The question was at which share of Ge replaced by Zr the density of Si3Ge3N8 (R-3m) would come to 4.98 g/cm³, with a tolerance of 0.01 g/cm³. Calculations with PBE in Quantum ESPRESSO 7.5 were used to answer it. The available settings were 0, 33.3, 66.7 and 100 %, and no runs were made at other values.

The first run, at 33.3 %, gave 5.12 g/cm³.

The value was above the target. Since a single run gave no direction, we tried 0 % next, which gave 5.27 g/cm³.

The last two runs, joined by a straight line, pointed to about 64 %. The next run was therefore made at 66.7 %, the nearest available setting, and gave 5.03 g/cm³.

That moved toward the target without reaching it, and we continued to 100 %, which gave 4.98 g/cm³.

This met the requirement, and no further runs were made.